The question: which of 12 crystals that contain scandium has a formation energy of -3.526 eV/atom, within 0.100 eV/atom? The formation energy is calculated with MACE-MPA-0 in MACE 0.3.16, one candidate at a time. The mean nearest-neighbour distance of every candidate is known from earlier calculations. Here they are.

| candidate | mean nearest-neighbour distance (Å) |
|---|---|
| CaSc2ZrO6 (R32) | 2.05 |
| La2ScAlO6 (C2/m) | 2.04 |
| ScAgSi (P-62m) | 2.69 |
| RbScCdN2 (P-4m2) | 2.42 |
| Sc3InO6 (Pc) | 2.09 |
| ScCo6AsP3 (P-6m2) | 2.28 |
| ScFe5 (P6/mmm) | 2.49 |
| Sc2Al3InN6 (P3m1) | 1.98 |
| ScNiP (half-Heusler) | 2.45 |
| SrSc2HfO6 (R32) | 2.05 |
| ScGaIn2N4 (C2/m) | 2.23 |
| LaScTaNbO8 (I-4) | 1.97 |

We know something from earlier results. In crystals that contain scandium, the formation energy is mostly higher when the mean nearest-neighbour distance is larger. The search uses this. The first candidate is Sc3InO6. Its formation energy comes out as -3.141 eV/atom. We are above the target. We pick a crystal with a smaller mean nearest-neighbour distance. That is La2ScAlO6, with 2.04 Å, and it gives -3.559 eV/atom. So La2ScAlO6 is the answer: it gives -3.559 eV/atom. The search used two runs.